For NbAl10W (P312), the biaxial strain in the (0001) plane is adjusted until the density comes to 4.899 g/cm³, within 0.010 g/cm³. The density is calculated with MACE-MPA-0 in MACE 0.3.16. Runs are available only at -1.5, -0.75, 0, +0.75 and +1.5 %.

Starting at -0.75 %, the calculation gives 4.955 g/cm³. The last result was too high. The next setting was chosen on the side indicated by a known effect. That effect is that stretching a crystal usually lowers its density. With 0 %, the value is 4.904 g/cm³. This is within the tolerance of the target, so the search stops.